We determine the share of P replaced by N at which the maximum zone-centre vibration frequency of BP (rock salt) reaches 829.5 cm⁻¹ within 8.0 cm⁻¹, using PBE calculations in VASP. Calculations are available only at the following settings: 0, 25, 50, 75 and 100 %.

The first setting, 0 %, yields 406.1 cm⁻¹. An extreme setting was tried first. Its result was too low, which leaves only the settings on one side of it. Of these, 25 % is run next and gives 524.3 cm⁻¹. Taking the last two results as linear gives about 90 % for the target. The nearest available setting is 100 %, with 850.1 cm⁻¹. The target lies between the results at 25 % and 100 %. So the next run is at 75 %, between them. It gives 829.5 cm⁻¹. As this is within tolerance of the target value, no further runs are needed.